The aim of this part is to find the strain along [0001] under uniaxial stress at which the minimum direct gap of AlGa3O6 (R3) reaches 3.598 eV, to within 0.008 eV, using RPBE calculations in Quantum ESPRESSO 7.5. For the structures, I used geometries that had been relaxed earlier with PBEsol. Only the settings -0.75, 0, +0.75 and +1.5 % were available for the runs.

A first run was made at +0.75 % and gave 3.661 eV. This is too high, and one run alone does not show which way to go, so a second run was made at 0 %, which gives 3.713 eV. A linear estimate from the last two runs puts the target near +1.66 %, so I chose the nearest available setting, +1.5 %, where the result is 3.603 eV. The run at +1.5 % gives 3.603 eV, which meets the target of 3.598 eV, so the search ends after three runs.